The question is which strain along [11-20] under uniaxial stress gives ZnS (P6_3mc) a volume per atom of 19.24 Å³, to within 0.01 Å³. I answered it with PET-MAD-S 1.6+D3(BJ) calculations in UPET 0.3.1. Runs are only available at -1.5, -1, -0.5 and 0 %.

A first run at 0 % gives 19.28 Å³. So far the result is too high. Because stretching a crystal usually gives it more volume, the setting moves to −1 %, which gives 19.20 Å³. Drawing a straight line through the last two results gives about −0.50 %. At −0.5 %, the closest setting, the result is 19.24 Å³. This is within the tolerance, and the search is done.

All runs, in the order they were made:

| strain (%) | volume per atom (Å³) |
|---|---|
| 0 | 19.28 |
| −1 | 19.20 |
| −0.5 | 19.24 |